# Locating a target lattice parameter a for In2AsP (P-4m2) by scanning the pressure

This work finds, by GFN1-xTB calculations with tblite, the pressure for which the lattice parameter a of In2AsP (P-4m2) equals 4.18 Å to within 0.01 Å. Runs are available at 0, 1, 2 and 4 GPa and at no intermediate values.

Initially, at 0 GPa, the value is 4.26 Å. Because pressure usually shortens the lattice parameters, a result that is too high points to 1 GPa as the next setting. This run gives 4.24 Å.

From a straight line through the two latest results, the target lies near 4.0 GPa. We use 4 GPa, the closest setting, and obtain 4.18 Å. Agreement with the target of 4.18 Å is within the tolerance, which concludes the search after three runs.